Among 12 films with (100) faces that contain nitrogen, which one has a minimum direct gap of 1.08 eV, within 0.10 eV? To answer this, we calculate the minimum direct gap with PBEsol in VASP, one candidate after another.

We begin with known results. Earlier calculations provide the mean nearest-neighbour distance of each candidate, as listed below.

| candidate | crystal structure | film | mean nearest-neighbour distance (Å) |
|---|---|---|---|
| SiGeN2O(100) | – | 10 Å, N at the surface | 1.684 |
| GaInN2(100) | Pmn2_1 | 10.0 Å | 1.957 |
| AlIn2N3(100) | Cmc2_1 | 5.1 Å | 1.966 |
| InAlN2(100) | Pna2_1 | 14.3 Å | 1.920 |
| Y2Sc3N5(100) | C2/m | 19.0 Å | 2.203 |
| Sc2AlIn2N5(100) | – | 9 Å, Al at the surface | 2.021 |
| Ga3As2N(100) | Imm2 | 3.7 Å | 2.041 |
| TaNO(100) | C2/m | 18.6 Å | 1.932 |
| P3N5(100) | Imm2 | 5.2 Å | 1.570 |
| Si2CN4(100) | Aea2 | 8.3 Å | 1.478 |
| Sc3Al2N5(100) | C2/m | 13.3 Å | 2.008 |
| In3As2N(100) | Imm2 | 6.0 Å | 2.295 |

We draw on earlier results for films with (100) faces that contain nitrogen. In these, a larger mean nearest-neighbour distance usually comes with a smaller minimum direct gap. The search is guided accordingly.

The first candidate is TaNO(100). Its minimum direct gap comes out as 2.25 eV.

This is too high. The next candidate should have a larger mean nearest-neighbour distance. We take Y2Sc3N5(100), with a mean nearest-neighbour distance of 2.203 Å. It gives 0.35 eV.

Drawing a straight line through the last two points, we expect the target at a mean nearest-neighbour distance of roughly 2.099 Å. We take Ga3As2N(100) (2.041 Å), the nearest remaining. The result is 2.08 eV.

This search closes without a result after three runs. Its guiding rule and the values found so far point to a mean nearest-neighbour distance above 2.041 Å and below 2.203 Å. No candidate left untried lies in that window. The best approach was 0.35 eV, for Y2Sc3N5(100).